### Locating a specified substitution energy among aluminium-doped crystals

Candidates: 10 aluminium-doped crystals. The substitution energy of each is calculated in turn with PET-MAD-S 1.6 in UPET until one reaches 4.9 eV within 0.2 eV. For each candidate, change in volume per atom is already available from earlier calculations:

```
candidate	crystal structure	defect	change in volume (%)
GaBAs2	R3m	Al-doped, cell of 28 atoms	0.21
WB3	R-3m	Al-doped, cell of 32 atoms	3.14
Nb3Ge	Pm-3n	Al-doped, cell of 32 atoms	0.25
YB4	P4/mbm	Al-doped, cell of 40 atoms	3.51
TiPtSi	Pnma	Al-doped, cell of 24 atoms	0.78
Li4ZnAg2Ge	R3m	Al-doped, cell of 32 atoms	0.28
GaCuHg2S4	I-4	Al-doped, cell of 32 atoms	-1.60
Mg2AsI	P3m1	Al-doped, −0.75% biaxial strain in the (0001) plane, cell of 36 atoms	-0.10
ZrTiSi2	Pmn2_1	Al-doped, cell of 32 atoms	0.73
BeSnAs2	R3m	Al-doped, cell of 28 atoms	-1.83
```

For aluminium-doped crystals, earlier results show that those with a larger change in volume per atom mostly have a higher substitution energy. The next candidate is chosen on this basis.

1. Al-doped Li4ZnAg2Ge is calculated first. Its substitution energy is 0.4 eV.
2. The result is below the target, so the next candidate has a larger change in volume per atom: Al-doped YB4, at 3.51 %. It gives 4.8 eV.

This crystal meets the target of 4.9 eV within tolerance. The search ends after two runs.